The question here is at which biaxial strain in the (001) plane the density of Ti2C (Fd-3m) reaches 4.35 g/cm³, within 0.01 g/cm³. We answer it with r2SCAN calculations in VASP. The available settings for this search are -1.5, 0, +1.5 and +3 %, so the answer has to be taken from these alone.

The first run, at 0 %, gives 4.46 g/cm³. Because stretching a crystal usually lowers its density, a result that is too high tells us which side of the range to try next. We therefore choose +3 % and obtain 4.35 g/cm³. This is within the tolerance, and the search ends with two runs in total.